## Which strain along [100] under uniaxial stress gives Ga2CdS4 (I-4) the transverse strain I want

The question here is which strain along [100] under uniaxial stress gives Ga2CdS4 (I-4) a transverse strain of -0.65 %, within 0.09 %. I calculated it with PET-MAD-S 1.6 in UPET. Runs are possible at -3, -1.5, +1.5 and +3 % and at no other settings.

I started at +1.5 %, which gives -0.48 %. The result so far is too high. Since a crystal that is stretched in one direction usually shrinks across it, I moved to +3 %, which gives -0.95 %. No available setting hits the target. The results for +1.5 % and +3 % bracket -0.65 %, yet both miss the tolerance. I note +1.5 % as the closest, at -0.48 %, and a linear interpolation puts the target at roughly +2.0 %.